The question is at which biaxial strain in the (001) plane the strain normal to the plane of MnFePdPt (Cmmm) reaches −1.15 %, within 0.10 %. I answered it with PBEsol calculations in VASP. Any run would have to use one of -2, -1, +1 and +2 %.

The first run, at −1 %, gives 0.70 %. Right now the value is too high. Since a crystal that is stretched in a plane usually gets thinner across it, I moved to +1 %. The value there is −0.59 %.

From the last two runs, a linear estimate gives about +1.9 %. The closest available choice is +2 %. The result there is −1.13 %. That is close enough to the target of −1.15 %, and I stopped there.